# Which of the crystals that contain zinc has the wanted Debye temperature

This search goes through 10 crystals that contain zinc for a Debye temperature of 169.2 K, within 20.0 K. PET-OMat-S calculations in UPET 0.3.1 treat one candidate at a time.

Each candidate's mean nearest-neighbour distance is already known from earlier calculations, as listed below.

```
candidate           mean nearest-neighbour distance (Å)
Zn2Ni6C (Fm-3m)                                  2.0341
La2ZnAg (P4/mmm)                                 3.2629
Zn6WTeN8 (Pm)                                    1.9739
Zn2CdHgTe2Se2 (Pm)                               2.5847
Th2Zn (I4/mcm)                                   3.0630
MgZn7Si4 (P-43m)                                 2.5647
Mg2ZnTe2S (P3m1)                                 2.6074
MgZn3O4 (Pm-3m)                                  2.1606
ZnSiN2 (R3m)                                     1.7923
ZnSiCS (R3m)                                     2.0477
```

The choice is guided by earlier results for crystals that contain zinc: where the mean nearest-neighbour distance is larger, the Debye temperature is mostly lower. The first candidate is Mg2ZnTe2S, with a Debye temperature of 203.2 K. That is too high, so the next candidate has a larger mean nearest-neighbour distance: Th2Zn, at 3.0630 Å. It gives 170.3 K. This crystal meets the target of 169.2 K, and the search ends after two runs.